**Density of BaSr2Ti3O9 (P4/mmm) as a function of strain along [110] under uniaxial stress**

The question is which strain along [110] under uniaxial stress brings the density of BaSr2Ti3O9 (P4/mmm) to 5.353 g/cm³, within 0.006 g/cm³. It is answered with rigid-ion Morse in LAMMPS. Values are available at -1.5, 0, +1.5 and +3 %. Other settings have no entries.

At 0 %, the first run gives 5.391 g/cm³. The current value is too high. The next setting is +1.5 %, because stretching a crystal usually lowers its density. The result is 5.349 g/cm³. This matches the target of 5.353 g/cm³ within the tolerance. The search stops after two runs. Interpolating between the runs gives about +1.36 % for exactly 5.353 g/cm³.